# Selecting among crystals that contain germanium by minimum direct gap

This section looks for one among 12 crystals that contain germanium with a minimum direct gap of 0.9 eV, within 0.2 eV. Candidates are calculated one at a time with r2SCAN+D3(BJ)-ATM in the unnamed plane-wave code. For each candidate, the mean nearest-neighbour distance is already known from earlier calculations. The following table gives these values.

| candidate | structure | mean nearest-neighbour distance (Å) |
|---|---|---|
| GeSeS | P3m1 | 2.4681 |
| Hf2SiGeO8 | I-4m2 | 1.7521 |
| MgGeP2 | I-42d | 2.3765 |
| SiGeSn2O8 | I-4m2 | 1.7489 |
| Ge3Sn3N8 | R-3m | 1.9694 |
| GeO2 | I-42d | 1.7440 |
| Ca2Ge3O8 | C2/m | 1.9349 |
| GeO2 | rutile | 1.8752 |
| Ge2CO6 | C222 | 1.5325 |
| NaGe2N3 | Cmc2_1 | 1.9075 |
| SiGeO4 | P2_1/c | 1.7795 |
| Si2GeSnO8 | Pm | 1.8249 |

Earlier work on crystals that contain germanium gives a rule. A larger mean nearest-neighbour distance mostly means a smaller minimum direct gap. The search follows this rule. The first calculation is for Ca2Ge3O8. Its minimum direct gap is 4.3 eV. This is too high. So the next candidate should have a larger mean nearest-neighbour distance. It is GeSeS, with a mean nearest-neighbour distance of 2.4681 Å. It gives 1.0 eV. So this crystal meets the target of 0.9 eV. The search stops.